In search of the right strain along [001] under uniaxial stress: the volume per atom of Ga5InN6 (Cm)

The aim here is to find the strain along [001] under uniaxial stress at which Ga5InN6 (Cm) attains a volume per atom of 11.996 Å³, to within 0.010 Å³. The answer comes from calculations with PBEsol, run in VASP. Within this study, a crystal can be computed at 0, +1, +2 and +3 % only.

The first run, at +1 %, gives 12.063 Å³. It is well established that stretching a crystal usually gives it more volume. As the current result was too high, the setting 0 % was the sensible next choice, and it returned 11.992 Å³. The result falls within the tolerance, which concludes the search. For exactly 11.996 Å³, interpolation between the runs gives a setting of about +0.06 %.